## Crystals of space group P1: search by minimum direct gap

This section searches 14 crystals of space group P1 for a minimum direct gap of 4.05 eV within 0.10 eV, calculating one candidate after another with PBEsol in VASP.

Known mean nearest-neighbour distance of the candidates (earlier calculations):

```
candidate	mean nearest-neighbour distance (Å)
ScInSiSnO7	1.8284
NaLiLa2Ti4O12	1.9790
Ga6Sb2As3P	2.4442
Al5Ga3As8	2.4557
ZrGe2S2O4	1.8732
HfSiCO6	1.5229
AlGaIn2S6	2.2777
Mg3ZnSi2Sn2O12	1.8360
ZrHf2Si3N8	1.8050
SnO2	1.9481
Li4SiGeS6	2.2193
Mg3CdSi2Ge2N8	1.8642
Al5InAs3P3	2.4043
Mg3ZnSi2Ge2N8	1.8511
```

Rule from earlier results, limited to crystals of space group P1: a larger mean nearest-neighbour distance mostly goes with a smaller minimum direct gap. This rule guides the choice.

Calculation begins with Mg3ZnSi2Sn2O12, which gives 2.42 eV. The result falls short of the target. The next candidate has a smaller mean nearest-neighbour distance: ZrHf2Si3N8 (1.8050 Å), giving 2.61 eV. Since the value lies below the target, HfSiCO6 is chosen for its smaller mean nearest-neighbour distance of 1.5229 Å. It yields 4.66 eV. The closest result, 4.66 eV, belongs to HfSiCO6. According to the results and the rule that guided the search, the wanted crystal should have a mean nearest-neighbour distance of at least 1.5229 Å and at most 1.8050 Å. Since no untried candidate lies in this range, the search ends here, after three runs.